Selecting a crystal by surface energy among films with (11-20) faces

Among 11 films with (11-20) faces, a crystal with a surface energy of 1.543 J/m², within 0.080 J/m², is sought. Each surface energy comes from a PET-MAD-S 1.6 calculation in UPET, done one candidate after another. From earlier calculations, the mean nearest-neighbour distance is known for every candidate:

\begin{tabular}{lrrr}
\hline
candidate & crystal structure & film & mean nearest-neighbour distance (Å) \\
\hline
ZnSiN2(11-20) & P3m1 & 4.6 Å & 1.7449 \\
In2TeC(11-20) & R3m & 5.9 Å & 2.3265 \\
NaS(11-20) & P6\_3/mmc & 6.7 Å & 2.4489 \\
NbMoN2(11-20) & P-6m2 & 5.9 Å & 2.0708 \\
HfSiC2(11-20) & P6\_3mc & 6.6 Å & 1.9016 \\
ZnS(11-20) & R3m & 7.6 Å & 2.2678 \\
KSr2AsI2(11-20) & P-6m2 & 4.5 Å & 3.1570 \\
MgB2(11-20) & P6/mmm & 6.2 Å & 1.8884 \\
ZrHfTi2N4(11-20) & R-3m & 7.8 Å & 2.0779 \\
InBSbN(11-20) & R3m & 7.2 Å & 1.8328 \\
CuAu6(11-20) & R-3m & 7.3 Å & 2.7154 \\
\hline
\end{tabular}

Guiding the choice here is a trend from earlier results for films with (11-20) faces, in which a larger mean nearest-neighbour distance mostly comes with a lower surface energy.

The first candidate is KSr2AsI2(11-20), with a surface energy of 0.311 J/m². Since the result is too low, CuAu6(11-20) is chosen for its smaller mean nearest-neighbour distance (2.7154 Å). It gives 1.160 J/m². A straight line through the last two results puts the target at a mean nearest-neighbour distance of about 2.5162 Å. Of those left, NaS(11-20) comes nearest (2.4489 Å), and it gives 0.496 J/m². The result for NaS(11-20) moved away from the target, against the rule of thumb, so mean nearest-neighbour distance is not all that counts. The search goes on. HfSiC2(11-20) follows, as its mean nearest-neighbour distance of 1.9016 Å is smaller and the last result was too low. The result is 1.562 J/m². This matches the target of 1.543 J/m² within the tolerance, and after four runs the crystal sought has been found.